### Search among crystals that contain antimony for a target volume per atom

Of 15 crystals that contain antimony, one was sought with a volume per atom of 17.3 Å³, within 0.9 Å³. The volume per atom was calculated candidate by candidate, using PBE in VASP. Known beforehand, the mean atomic mass of each candidate is listed below.

| candidate | structure | mean atomic mass (u) |
|---|---|---|
| CsSbSe2 | P2/c | 103.2 |
| Au2BiSbS4 | Cc | 106.6 |
| MnFeSb2O6 | R3 | 45.0 |
| InAg9SnSb | P4mm | 110.5 |
| Al4SbPS3 | P-6m2 | 39.6 |
| Fe3Pt3SbAs2 | P-62m | 113.8 |
| Li2NbSbO6 | Amm2 | 32.5 |
| In4SbAs3 | Amm2 | 100.7 |
| Ti5Fe4Sb4 | R3m | 73.1 |
| KSbSe2 | P2/c | 79.7 |
| InSb | zinc blende | 118.3 |
| In2SbAs | Pmn2_1 | 106.6 |
| Mn2AlSb | P2_1 | 64.7 |
| GaCu3Ag3Sb | R3m | 88.2 |
| In4SbAs2P | Pm | 95.2 |

For crystals that contain antimony, earlier results showed mean atomic mass and volume per atom rising together: where the mean atomic mass was higher, the volume per atom was mostly larger as well. The candidates were chosen accordingly. A first calculation on In4SbAs3 gave a volume per atom of 31.3 Å³. Above target, so the search went to Ti5Fe4Sb4, whose mean atomic mass of 73.1 u is lower. Result: 16.7 Å³. That matched the target of 17.3 Å³ within the tolerance, and the search among crystals stopped here.